Calculations at the r2SCAN level in VASP 6.6.1 are used here to find, one by one, which of 11 crystals that contain yttrium has an effective electron mass of 0.430 mₑ, within 0.010 mₑ. These results rest on structures relaxed earlier with PBEsol.

Each candidate's band gap, taken from earlier calculations, appears in the following table.

| candidate | band gap (eV) |
|---|---|
| YAlN2 (C2/m) | 1.338 |
| Y2GaBN4 (Pm) | 2.149 |
| Y6AlInN8 (P-42m) | 1.091 |
| YSc2Al3N6 (C2/m) | 1.392 |
| Y2SiGeO7 (C2/m) | 5.138 |
| YSc2InN4 (I-4m2) | 1.162 |
| Y3Sc2B3N8 (Pm) | 0.998 |
| YCdBrO2 (P2_1/m) | 2.832 |
| YScGaN3 (Imm2) | 1.389 |
| Sr2YInSe5 (Cmc2_1) | 1.792 |
| YScAl2O6 (P2_1/c) | 3.975 |

In earlier results for crystals that contain yttrium, band gap and effective electron mass mostly rise together: a larger band gap goes with a larger effective electron mass. This guides the choice.

A first calculation on Sr2YInSe5 yields 0.252 mₑ.

The value lies below the target. A candidate with a larger band gap is needed. YCdBrO2, at 2.832 eV, gives 0.426 mₑ.

That matches 0.430 mₑ closely enough, so the search stops after two runs.